# Finding the biaxial strain in the (0001) plane that gives ZnCdO2 (R3m) its target in-plane stress

At which biaxial strain in the (0001) plane does the in-plane stress of ZnCdO2 (R3m) hit 0.9 GPa, within 0.2 GPa? We find out by running PBEsol calculations in GPAW. The settings available for runs are -1, -0.5, +0.5 and +1 %, and only those.

First up is +1 %, giving 1.6 GPa.

So far the result is too high. We know that more stretching needs more tensile stress, so that points to -0.5 % as the next setting. It gives -0.8 GPa.

The straight line through the two most recent runs hits the target around +0.56 %. At +0.5 %, the nearest available setting, we get 0.8 GPa.

Good enough: it is inside the tolerance band around 0.9 GPa, so no further runs are needed.